**Tuning the minimum direct gap of ZnTe (wurtzite) through the thickness of a film with (10-10) faces**

To find the thickness of a film with (10-10) faces at which ZnTe (wurtzite) attains a minimum direct gap of 2.025 eV, within 0.030 eV, we performed a series of PBE+D3(BJ) calculations with SIESTA. Structural relaxation had been carried out separately with PBEsol before the properties were computed. Since runs are possible only at 3.7, 7.4, 11.1 and 14.8 Å, the answer is restricted to these values.

The first calculation, at 3.7 Å, gives 2.641 eV.

With the first run at the edge of the range giving too high a value, the search could continue in one direction only, and the run at 7.4 Å then gave 2.090 eV.

Because the value moved towards the target but fell short, we went on to 11.1 Å, where the calculation yields 2.011 eV.

This is close enough to the target of 2.025 eV to fall within the tolerance, which ended the search.